# Finding a crystal with the wanted formation energy among crystals with the fluorite structure

Among 9 crystals with the fluorite structure, we look for a formation energy of −0.7849 eV/atom, within 0.1000 eV/atom. One candidate at a time, LDA calculations in Quantum ESPRESSO give the formation energy.

Previous calculations supply the volume per atom for all candidates. We list them here.

| candidate | volume per atom (Å³) |
|---|---|
| ZrO2 | 10.60 |
| CaF2 | 12.59 |
| HfO2 | 10.35 |
| TiO2 | 8.87 |
| SiO2 | 7.66 |
| NiGe2 | 14.75 |
| NiSi2 | 12.74 |
| LaH2 | 14.32 |
| SnO2 | 10.69 |

Earlier results for crystals with the fluorite structure show that those with a larger volume per atom mostly have a higher formation energy. We use this to guide the choice.

We begin with TiO2 and obtain a formation energy of −3.2131 eV/atom. Since the value is too low, we try CaF2, which has a larger volume per atom (12.59 Å³). It gives −4.2179 eV/atom. The result for CaF2 runs against the rule of thumb, so other factors besides the volume per atom play a part. We need a higher result, so we take NiGe2, with a larger volume per atom of 14.75 Å³. The calculation gives −0.2311 eV/atom. Fitting a straight line to the last two results gives about 14.45 Å³ for the volume per atom. The closest candidate left is LaH2 (14.32 Å³), which yields −0.7683 eV/atom. This crystal matches the target of −0.7849 eV/atom, and the search ends.